Among 10 crystals of space group Ia-3, I wanted to find one with a volume per atom of 18.015 Å³, allowing 0.400 Å³. Rather than calculating all of them, I computed the volume per atom with PBEsol in VASP for one candidate after another.

To guide the search, I use the mean atomic mass, which is known for all candidates and given below.

| candidate | mean atomic mass (u) |
|---|---|
| Co2O3 | 33.17 |
| Gd2O3 | 72.50 |
| Y2O3 | 45.16 |
| Ga2O3 | 37.49 |
| Si | 28.09 |
| In2O3 | 55.53 |
| Sn | 118.71 |
| Mn2O3 | 31.57 |
| La2O3 | 65.16 |
| Ge | 72.63 |

In earlier results for crystals of space group Ia-3, the mean atomic mass and the volume per atom have mostly risen together, a higher mean atomic mass going with a larger volume per atom. I follow this trend in picking the next candidate.

1. The search starts with Mn2O3. Its volume per atom is 10.322 Å³.
2. The result is below the target. Moving to a higher mean atomic mass, I took La2O3, at 65.16 u, which gives 17.919 Å³.

With 17.919 Å³, La2O3 lies within the tolerance of the target, and the search ends after two runs.